Which strain along [110] under uniaxial stress brings ScInN2 (P4/mmm) to the wanted minimum direct gap?

At which strain along [110] under uniaxial stress does the minimum direct gap of ScInN2 (P4/mmm) come to 0.97 eV, within 0.01 eV? We run G0W0@PBE calculations in VASP 6.6.1 to find out. All structures have already been relaxed with PBE, and we use them as they are. We restrict the search to 0, +1.2, +2.4 and +3.6 %, since the setup allows runs at these settings only.

We begin with a run at 0 %, which gives 1.12 eV. At the outermost setting the first run gives a value that is too high. The remaining candidates all lie on one side, and the next run, with +2.4 %, gives 1.02 eV. Drawing a straight line through the last two results, we expect the target at about +3.6 %. The closest setting we can use is +3.6 %, which gives 0.97 eV. This lies within the tolerance, and the search closes after three runs.